# Finding a crystal with a given longitudinal speed of sound among crystals that contain lead

Goal: a longitudinal speed of sound of 5.7 km/s (tolerance 0.1 km/s) among 13 crystals that contain lead. Method: SevenNet-0 in SevenNet 0.13.0, one candidate per run. For each candidate, the volume per atom from earlier calculations is as follows.

```
candidate   structure  volume per atom (Å³)
ZnPdPb2O6          R3                13.055
LaPbO          P4/nmm                25.280
La4Sn3PbO4       I4mm                23.990
CaPbB4C4         I422                11.596
CsKPbH6O6          R3                12.587
Ba2ZrPbO6      P4/mmm                15.898
TiRuPb2O6       Fm-3m                12.598
Ba2TiPbO6        P4mm                15.084
BaSrPb2O6        Cmmm                16.001
Si5Ge3PbC3         Cm                16.198
Sn3PbS4         Pm-3m                25.473
GePbB2O6          R-3                11.415
SiSnPb2O6         R-3                12.023
```

To choose among the candidates, I rely on earlier results for crystals that contain lead, which show that those with a larger volume per atom mostly have a lower longitudinal speed of sound. I began with Si5Ge3PbC3, whose longitudinal speed of sound I calculated as 4.9 km/s. To bring the value up, I picked CaPbB4C4, with a smaller volume per atom (11.596 Å³), and got 5.6 km/s. That matches the target of 5.7 km/s within the tolerance, so this is the crystal I was after.